The aim here is to find the pressure that gives BeSe (NiAs type) a change in volume per atom of -1.98 %, within 0.20 %. All runs use HSE06, in the unnamed plane-wave code. The available runs are limited to 2, 4, 6 and 8 GPa.

Starting at 8 GPa, the value is -6.97 %. Too low a result at the end of the range leaves only one direction open. The first run gave such a result. The next run therefore uses 4 GPa. It yields -3.78 %.

A straight line through the last two points crosses the target at about 1.7 GPa. The run at 2 GPa, the nearest setting, gives -1.98 %. This lies close enough to the target of -1.98 %. The search stops after three runs.